We want to find the biaxial strain in the (010) plane at which Hf2NiCu (Amm2) has a Fermi velocity of 2.135 ×10⁵ m/s, to within 0.001 ×10⁵ m/s, using PBE in GPAW. The geometries were taken from an earlier relaxation with PBEsol. The calculations can only be carried out at -0.8, 0, +0.8 and +1.6 %, so the answer has to come from among these settings.

A first run at −0.8 % comes out at 2.266 ×10⁵ m/s. Since the extreme setting we began with gave a value that was too high, the search could only proceed in one direction. Running 0 % next gave 2.193 ×10⁵ m/s.

The linear estimate from the last two runs is about +0.64 %. The closest setting we can use is +0.8 %, which yields 2.137 ×10⁵ m/s. Since the last run approached the target without reaching it, we move on to +1.6 % and obtain 2.135 ×10⁵ m/s. The result is within the tolerance, which completes the search after four runs.